Finding the shear strain between [001] and [010] that gives Zr2InNiAu (Cmmm) a chosen mean nearest-neighbour distance

This section follows a search for the shear strain between [001] and [010] at which the mean nearest-neighbour distance of Zr2InNiAu (Cmmm) equals 2.6601 Å within 0.0004 Å, using PBEsol in Quantum ESPRESSO. We cannot choose the setting freely, because runs are possible only at 0, +1.2, +2.4 and +3.6 %.

At +1.2 %, the starting point, the result is 2.6630 Å. We are above the target, and with only one run the way forward is not clear. At 0 % the value is 2.6658 Å.

The linear estimate from the last two runs is about +2.4 %. The nearest available setting is +2.4 %, and there the value is 2.6601 Å. This agrees with the target within the tolerance, which concludes the search.